## Locating the biaxial strain in the (0001) plane at which TiS2 (CdI2 type) attains a given Fermi velocity

The aim here is to find the biaxial strain in the (0001) plane for which TiS2 (CdI2 type) has a Fermi velocity of 3.1 ×10⁵ m/s, within 0.1 ×10⁵ m/s, using PBEsol calculations in GPAW 26.7.0. Relaxation of the crystal structures had been carried out earlier, with PBE+D3(BJ). Runs are limited to -1.5, 0, +1.5 and +3 %, and no intermediate settings are available.

We begin at +3 %, which gives 2.8 ×10⁵ m/s. A value that is too low at the outermost setting leaves only one direction for the search. The next run therefore used 0 %, and the value obtained was 3.5 ×10⁵ m/s. From the last two runs, a linear estimate puts the target at roughly +1.7 %. The run at +1.5 %, the nearest available setting, gives 3.1 ×10⁵ m/s. With this, the target of 3.1 ×10⁵ m/s is met within the tolerance, and the search stops here.